# Screening crystals of space group R3 that contain oxygen for a wanted value of the effective electron mass

Which of 14 crystals of space group R3 that contain oxygen has an effective electron mass of 0.43 mₑ, within 0.02 mₑ? The effective electron mass is calculated for one candidate at a time with PBEsol in GPAW. Structural relaxation was not part of these runs. It had been done before, with PBE. The following values of minimum direct gap come from earlier calculations on the candidates.

| candidate | minimum direct gap (eV) |
|---|---|
| LuGa3O6 | 2.61 |
| ScBBi2O6 | 3.35 |
| ScAl2BiO6 | 2.98 |
| MgCdGe2O6 | 2.24 |
| ScGa3O6 | 3.10 |
| ZnCdSn2O6 | 1.10 |
| ScGa2InO6 | 2.56 |
| ScAlBi2O6 | 2.94 |
| Al2GaInO6 | 2.85 |
| TaNbAg2O6 | 2.01 |
| Mg2SiSnO6 | 3.33 |
| MgHf2CdO6 | 3.46 |
| NaTeH6O6F | 3.72 |
| ScGaBi2O6 | 3.08 |

The choice of candidates is guided by a trend seen in earlier results for crystals of space group R3 that contain oxygen: where the minimum direct gap is larger, the effective electron mass is mostly larger as well. Starting with ScGa3O6, the calculated effective electron mass is 0.30 mₑ. Since the value is too low, the next crystal should have a larger minimum direct gap. The choice is MgHf2CdO6, at 3.46 eV, and it yields 0.43 mₑ. This value satisfies the tolerance, and the search among the crystals stops with this one.